### Search over strain along [110] under uniaxial stress for a prescribed volume per atom of Sr2HfSnO6 (I4/m)

The aim here is to find the strain along [110] under uniaxial stress for which Sr2HfSnO6 (I4/m) has a volume per atom of 13.60 Å³, to within 0.01 Å³. Calculations were carried out with SevenNet at the SevenNet-l3i5 level. Runs are available at -3, -2, -1 and 0 % and at no other settings.

We began at 0 %, which yields 13.85 Å³.
Given that stretching a crystal usually gives it more volume, and that the value found so far is too high, the search continues at -2 %. The result there is 13.69 Å³.
From the last two runs, a linear estimate puts the target at approximately -3.1 %. At -3 %, the closest available setting, the value is 13.61 Å³.
This lies within the tolerance, and the search ends here.